# Finding the pressure that gives Zr2Al2O7 (C2/m) a set volume per atom

Task: find the pressure at which Zr2Al2O7 (C2/m) has a volume per atom of 12.7 Å³ ± 0.1 Å³, using PET-OMat-S+D3(BJ) in UPET 0.3.1. Only 0, 4, 8 and 12 GPa are available as settings for the runs.

Starting point: 12 GPa, giving 11.3 Å³.
The current result is too low. Because pressure lowers the volume per atom, the step goes to 4 GPa. It gives 12.0 Å³.
The step was in the right direction but fell short. Continuing to 0 GPa gives 12.7 Å³.
Done: 0 GPa gives 12.7 Å³, within the tolerance.